# Crystals that contain rhodium screened for a given density of states near the Fermi level

This search went through 12 crystals that contain rhodium to find one with a density of states near the Fermi level of 1.342 states/eV per atom, within 0.050 states/eV per atom, with the density of states near the Fermi level obtained for each candidate in turn from revPBE calculations in FLEUR. The crystal structures had been relaxed beforehand with PBEsol.

The mean atomic mass of each candidate was already known and is listed below.

| candidate | structure | mean atomic mass (u) |
|---|---|---|
| PdRh | P4/mmm | 105 |
| Al2Co3Rh3 | P-6m2 | 67 |
| LaRh2Si2 | I4/mmm | 80 |
| RhRu | R-3m | 102 |
| Fe4Co3Rh | P4/mmm | 63 |
| Al3Rh | Cu3Au type | 46 |
| Cu2PtRh | I-4m2 | 106 |
| Co2RhRu | P3m1 | 80 |
| Co2NiRh | P3m1 | 70 |
| Al2RhIr | P4/mmm | 87 |
| AgRh2Ru | P3m1 | 104 |
| Al2RhRu | P4/mmm | 64 |

Earlier results for crystals that contain rhodium showed that those with a higher mean atomic mass mostly had a higher density of states near the Fermi level, and this guided the choice of candidates.

1. The calculation for the first candidate, PdRh, gave 1.750 states/eV per atom.
2. The result was above the target, and we moved to a lower mean atomic mass with Al2RhIr (87 u), which gave 0.294 states/eV per atom.
3. A linear estimate from the last two results placed the target near a mean atomic mass of 100 u. The closest remaining candidate was RhRu (102 u), which gave 0.990 states/eV per atom.
4. Because the last result was too low, AgRh2Ru, with a higher mean atomic mass of 104 u, was calculated next and gave 1.341 states/eV per atom.

This was the crystal we had been looking for, and the search ended there.